Setting the density of Hf3W3Sb2 (R32) through the choice of share of Sb replaced by Bi

Which share of Sb replaced by Bi gives Hf3W3Sb2 (R32) a density of 14.949 g/cm³, within 0.050 g/cm³? Runs with PBE in Quantum ESPRESSO settle it. Runs can be done only at 0, 25, 50, 75 and 100 %.

We start at 75 % and obtain 15.455 g/cm³. Too high. With a single point the direction is unknown, so we try 25 %, which gives 14.923 g/cm³.

That meets the target 14.949 g/cm³ within the tolerance. Search complete after two runs. Between the runs, interpolation gives about 27.4 % for a value of exactly 14.949 g/cm³.